Setting the Debye temperature of ScInN2 (R3m) by adjusting the biaxial strain in the (0001) plane

Target: a Debye temperature of 407.3 K for ScInN2 (R3m), within 0.5 K. The biaxial strain in the (0001) plane is varied in PBEsol runs with Quantum ESPRESSO 7.5. We can run at -1.6, -0.8, 0, +0.8 and +1.6 % only.

The first run, at 0 %, gives 402.7 K.

This is below the target. With a single run the direction is unclear, so +0.8 % is tried next: 405.9 K.

Still short of the target, the search goes further to +1.6 %: 408.2 K.

The search ends without a match. Of +0.8 % and +1.6 %, whose results enclose the target 407.3 K, +1.6 % is closer with 408.2 K, but still outside tolerance. A linear estimate places the target at about +1.29 %.